Among 10 crystals that contain magnesium, one is sought whose minimum direct gap equals 6.4 eV to within 0.2 eV. Candidates are calculated one by one with PBEsol in GPAW. The table lists the formation energy of each candidate, taken from earlier calculations.

```
candidate,structure,formation energy (eV/atom)
CsMgSb,P4/nmm,-0.61
Mg3Te2Se,I-4m2,-0.94
Ca2MgF6,Immm,-3.73
MgCd5SeS5,P3m1,-0.75
Mg3HgTe2S2,P3m1,-0.86
Mg6TeSeS4,P3,-1.28
Mg4Te3Se,P-4m2,-0.91
CaMgF4,P4/mmm,-3.62
BaMg2Bi2,P-3m1,-0.65
MgZn2CdO4,Amm2,-1.60
```

In earlier results for crystals that contain magnesium, the formation energy and the minimum direct gap mostly move in opposite directions: a higher formation energy comes with a smaller minimum direct gap. The search uses this.

For the first candidate, Mg4Te3Se, the calculated minimum direct gap is 2.1 eV.

To raise the value, a candidate with a lower formation energy is taken: CaMgF4, at −3.62 eV/atom. The result is 6.3 eV.

This crystal is the one sought, and the search ends.